We are looking among 9 crystals that contain titanium for one with a refractive index of 1.68, to within 0.04. Each candidate is calculated separately with PBEsol in VASP 6.6.1. From earlier calculations we already know the minimum direct gap of every candidate. Here they are:

```
candidate          minimum direct gap (eV)
Hf2TiSiO8 (Cmm2)                       2.1
HfTiSe2S2 (C2)                         1.7
BaTi2PbO6 (I4mm)                       2.0
CaTiO3 (P4mm)                          2.8
MgTiB2O6 (R-3)                         3.0
Hf2TiSiO8 (I-4m2)                      3.8
TiGeO3 (R-3)                           1.5
TiSi2O6 (C222)                         4.3
Ti3GeO8 (P3m1)                         3.5
```

Earlier results tell us that for crystals that contain titanium, the refractive index is mostly lower when the minimum direct gap is larger. That guides the choice here.

First up is Hf2TiSiO8 (Cmm2), with a result of 2.29. That is too high, so next we take a crystal with a larger minimum direct gap: Hf2TiSiO8 (I-4m2), whose minimum direct gap is 3.8 eV. It gives 2.12. The result is above the target. We move to a larger minimum direct gap and pick TiSi2O6 (4.3 eV), which gives 1.66. That is within the tolerance, so this is the crystal we were looking for.